## Searching lead-doped crystals for a given change in volume per atom

Find, among 8 lead-doped crystals, one with a change in volume per atom of 2.21 % within 0.10 %. Each candidate is calculated in turn with PET-OMat-S+D3(BJ) in UPET. From earlier calculations, the candidates have the following values of distance to the site's neighbours.

| candidate | crystal structure | defect | mean distance to neighbours (Å) |
|---|---|---|---|
| LiZnP | half-Heusler | Pb-doped, cell of 48 atoms | 2.7003 |
| BiSbTe2Se | Cm | Pb-doped, cell of 30 atoms | 3.1389 |
| InTe | P6_3/mmc | Pb-doped, −1.2% biaxial strain in the (0001) plane, cell of 32 atoms | 2.9634 |
| GaInS2 | R3m | Pb-doped, cell of 28 atoms | 2.9757 |
| BiSbSe3 | R3m | Pb-doped, cell of 35 atoms | 3.0306 |
| GaIn3Se4 | Cm | Pb-doped, +1% biaxial strain in the (10-10) plane, cell of 32 atoms | 2.8388 |
| Al5GaN6 | R3 | Pb-doped, cell of 48 atoms | 2.1442 |
| Ga2SnI6 | R3 | Pb-doped, cell of 36 atoms | 3.2611 |

Use the trend found earlier for lead-doped crystals: a larger distance to the site's neighbours mostly means a smaller change in volume per atom.

1. The first candidate is Pb-doped BiSbSe3, with a change in volume per atom of 0.41 %.
2. Too low, so the next pick has a smaller distance to the site's neighbours: Pb-doped LiZnP, 2.7003 Å, giving 4.36 %.
3. The last two results, on a straight line, meet the target at a distance to the site's neighbours of about 2.8801 Å. Nearest among those left: Pb-doped GaIn3Se4, 2.8388 Å, giving 1.19 %.

The results so far and the rule guiding the search place the distance to the site's neighbours of the wanted crystal between 2.7003 Å and 2.8388 Å. No untried candidate lies in this range, so the search ends without a match. The closest result was that of Pb-doped GaIn3Se4, at 1.19 %.